# Screening crystals of space group Pmmm that contain silicon for a target shear modulus

We search 12 crystals of space group Pmmm that contain silicon for a shear modulus of 28.9 GPa, within 3.0 GPa. One candidate is calculated at a time, with SevenNet-l3i5 in SevenNet. The following table gives the known formation energy of the candidates. All values are from earlier calculations.

| candidate | formation energy (eV/atom) |
|---|---|
| Hf2SiGeO8 | −2.7045 |
| SiGeSn2O8 | −1.7708 |
| Co3Pd3Si2 | −0.3062 |
| ZrTi3Si4 | −0.5340 |
| HfTi2SiO8 | −2.9169 |
| Cu3Pd3Si2 | −0.2986 |
| SiGePb2O8 | −1.3089 |
| ZrSiGe2O8 | −2.1164 |
| Ni3Pd3Si2 | −0.3987 |
| HfSiGeSnO8 | −2.1671 |
| Pd3Pt3Si2 | −0.4008 |
| TaW3Si8 | −0.3755 |

Earlier results for crystals of space group Pmmm that contain silicon show that those with a higher formation energy mostly have a lower shear modulus. This guides the choice.

The first candidate is Pd3Pt3Si2. Its shear modulus comes out as 49.1 GPa.

This is too high. So a crystal with a higher formation energy is next: Cu3Pd3Si2, with −0.2986 eV/atom. It gives 29.5 GPa.

The search is complete. This is the crystal it was looking for.